We look for a crystal with an electron affinity of 3.4 eV, give or take 0.1 eV, among 9 films that contain tellurium. Each candidate is calculated in turn with PBE+D3(BJ) in CP2K 2026.2. The crystal structures had been relaxed with PBE before these calculations.

The table below gives the band gap for each candidate, taken from earlier calculations.

```
candidate,crystal structure,film,band gap (eV)
Na2Ag2TeO(100),Cmm2,16.3 Å,1.6
Zn5TeSe2S2(100),I-4m2,4.0 Å,1.8
CdHg4TeSe4(010),Imm2,4.5 Å,1.1
CsLiTeO4(100),I-4,6.0 Å,3.1
HgZnTe2(11-20),R3m,9.1 Å,1.0
AuSbTe2(11-20),R3m,4.1 Å,0.1
In2TeC(11-20),R3m,6.0 Å,0.3
ZnCdTeSe(11-20),P3m1,4.4 Å,2.4
Cs2TeC2SN2(100),–,"8 Å, Te at the surface",3.6
```

In films that contain tellurium, as earlier results show, the electron affinity mostly decreases as the band gap becomes larger. This served as our guide in the search.

Our first candidate, In2TeC(11-20), gives an electron affinity of 4.4 eV. The result is above the target. We therefore pick Zn5TeSe2S2(100), whose band gap is larger at 1.8 eV, and obtain 3.4 eV. This crystal therefore meets the requirement, which completes the search after two runs.